# Which of the crystals that contain sodium has the wanted longitudinal speed of sound

Using PET-OMat-S in UPET, we calculate the longitudinal speed of sound of candidates from a set of 12 crystals that contain sodium, one at a time, until one lies within 0.100 km/s of 4.062 km/s. The table below lists the mean atomic mass of each candidate, which is already known.

| candidate | structure | mean atomic mass (u) |
|---|---|---|
| NaLiNb2O6 | R3 | 31.17 |
| Na4PdPtAs4 | C2/m | 69.31 |
| NaLiNbO2 | Cm | 30.97 |
| NaGe5 | P-42_1m | 64.36 |
| NaMnO2 | C2/m | 27.48 |
| NaLiS2 | C2/m | 23.51 |
| KNa2As | Heusler | 40.00 |
| Na9Pb4 | Cmcm | 79.67 |
| Na3CaYTe4 | P-43m | 78.71 |
| NaAl2AgTe4 | I-4 | 86.90 |
| NaMgSb | P4/nmm | 56.35 |
| NaCuS | P4/nmm | 39.53 |

We can use a trend from earlier results here. For crystals that contain sodium, those with a higher mean atomic mass mostly have a lower longitudinal speed of sound.

Our first candidate, NaLiNbO2, gives a longitudinal speed of sound of 5.470 km/s. We are above the target. The next crystal, NaGe5, has a higher mean atomic mass (64.36 u) and gives 4.103 km/s. This is the one we were looking for, found after two runs.